To identify which of 9 crystals that contain aluminium reaches an effective hole mass of 0.16 mₑ within 0.04 mₑ, the effective hole mass is calculated candidate by candidate with PBE as implemented in CP2K.

The following table lists the candidates together with their band gap, taken from earlier calculations.

<table>
<tr><th>candidate</th><th>band gap (eV)</th></tr>
<tr><td>La2ScAlO6 (P4/mmm)</td><td>2.77</td></tr>
<tr><td>Y2ScAl3N6 (C2/m)</td><td>0.75</td></tr>
<tr><td>Al2InSb3 (P3m1)</td><td>0.43</td></tr>
<tr><td>AlIn2AsP2 (Imm2)</td><td>0.82</td></tr>
<tr><td>Al2GaIn3N6 (P31m)</td><td>0.67</td></tr>
<tr><td>Al2In2SbP3 (Cmm2)</td><td>0.38</td></tr>
<tr><td>Y2ScAl2N5 (R3m)</td><td>2.15</td></tr>
<tr><td>Lu2ScAlO6 (P4/mmm)</td><td>2.66</td></tr>
<tr><td>Al2GaN3 (Immm)</td><td>2.40</td></tr>
</table>

Earlier results indicate that, within crystals that contain aluminium, the effective hole mass mostly rises with the band gap: those with a larger band gap have a larger effective hole mass. The search was directed on this basis.

1. The first crystal examined is La2ScAlO6, and its effective hole mass is 1.08 mₑ.
2. This result is too high, so a crystal with a smaller band gap is taken next: Y2ScAl2N5, with a band gap of 2.15 eV. It gives 2.49 mₑ.
3. For Y2ScAl2N5, the result departs from the target rather than approaching it, which shows that the band gap does not fully determine the outcome. The search proceeds. To lower the result, a crystal with a smaller band gap is selected: Al2In2SbP3 (0.38 eV). Its calculation yields 0.15 mₑ.

This crystal meets the target within the tolerance and is thus the one being looked for.